### Search over strain along [010] under uniaxial stress for the wanted transverse strain of Ge4Se3S (P2_1)

We want the strain along [010] under uniaxial stress at which the transverse strain of Ge4Se3S (P2_1) comes to -0.615 %, give or take 0.070 %, and we are finding it with rev-vdW-DF2 in VASP. We can carry out the calculations at -2.4, -1.2, +1.2 and +2.4 %, and at no other settings.

First up is the run at +1.2 %, which gives -0.320 %.

So far the result is too high. Since a crystal that is stretched in one direction usually shrinks across it, we moved to +2.4 % next, and that gave -0.624 %.

With that inside the tolerance, we can stop. The search used two runs altogether.